Screening crystals that contain indium by minimum direct gap

Looking for a minimum direct gap of 0.47 eV within 0.10 eV among 16 crystals that contain indium, calculating one candidate at a time with PBE0 in PySCF. Structures come from an earlier relaxation with PBE. The candidates with their known mean atomic mass:

```
candidate            mean atomic mass (u)
AlIn2SbAs2 (I-4m2)                  88.04
InSb (wurtzite)                    118.29
InS (Pnnm)                          73.44
InB3P4 (P-43m)                      33.89
InB3N4 (P-43m)                      25.41
In3SbP2 (I-4m2)                     88.03
NbInS4 (Cmmm)                       55.99
InAs (zinc blende)                  94.87
AlInSbP (Pmm2)                      73.63
ScInAsN (P3m1)                      62.18
AlInSbAs (R3m)                      84.62
Al2In2Sb2AsP (Pmm2)                 79.13
InBN2 (P-4m2)                       38.41
InAlN2 (P-4m2)                      42.45
GaInAsP (P3m1)                      72.61
InAlN2 (P3m1)                       42.45
```

The choice is guided by earlier results for crystals that contain indium, where a higher mean atomic mass mostly came with a smaller minimum direct gap. Run 1 is AlInSbAs, and the minimum direct gap comes out as 1.05 eV. Too high, so we chose AlIn2SbAs2, with a higher mean atomic mass of 88.04 u. It gives 1.00 eV. Since the value exceeds the target, the next candidate is InAs, whose mean atomic mass is higher at 94.87 u. Its result is 0.52 eV. So this crystal is the one the search was after. Done after three runs.